# Maximum atomic spin moment across crystals of space group Amm2 and choice of a crystal with the wanted value

Calculations with PBE (CP2K) were run on one candidate after the other to find which of 12 crystals of space group Amm2 has a maximum atomic spin moment of 3.77 μB, with a tolerance of 0.20 μB. Listed below is the density of states near the Fermi level for each candidate, as known from earlier calculations.

```
candidate	DOS within 0.2 eV of the Fermi level (states/eV per atom)
Ti2Nb3C2N3	0.606
VMoO5	0.333
CaMn5Ir2	0.901
CrW2As2C	0.641
Co9Cu	0.792
MnFeCoPd	0.793
Ga2FeAg	0.515
Co9Ag	0.802
TaMnH	0.450
Zr3VCN3	0.373
MnFeCoPt	0.695
CaVSeO2	0.267
```

For crystals of space group Amm2, earlier results indicate that the maximum atomic spin moment is mostly larger where the density of states near the Fermi level is higher. This relation was used to choose candidates. To begin, CrW2As2C is taken, giving a maximum atomic spin moment of 0.00 μB. Below target. Next is CaMn5Ir2, chosen for its higher density of states near the Fermi level (0.901 states/eV per atom), with the result 4.04 μB. The value lies above the target. The search therefore moves to MnFeCoPd, whose density of states near the Fermi level of 0.793 states/eV per atom is lower, and obtains 3.93 μB. The search thus ends with this crystal, which meets the target within the tolerance.